**Tuning the volume per atom of Ge (P4_32_12) by biaxial strain in the (001) plane**

The aim was to find the biaxial strain in the (001) plane at which Ge (P4_32_12) attained a volume per atom of 22.160 Å³ within 0.020 Å³. Calculations were performed with MACE-MPA-0 in MACE 0.3.16. Only the settings -0.5, 0, +0.5 and +1 % were available for the calculations.

At 0 %, the initial run resulted in 21.956 Å³. The next step followed from the fact that stretching a crystal usually gives it more volume. Given that the value so far was too low, +0.5 % was evaluated and produced 22.083 Å³. Drawing a straight line through the last two points gave an estimate of about +0.80 %. The nearest available setting was +1 %, which gave 22.207 Å³. The results for +0.5 % and +1 %, adjacent among the available settings, enclosed the target of 22.160 Å³, but both missed the tolerance. With 22.207 Å³, +1 % was the closer of the two. A linear estimate between them located the target near +0.81 %.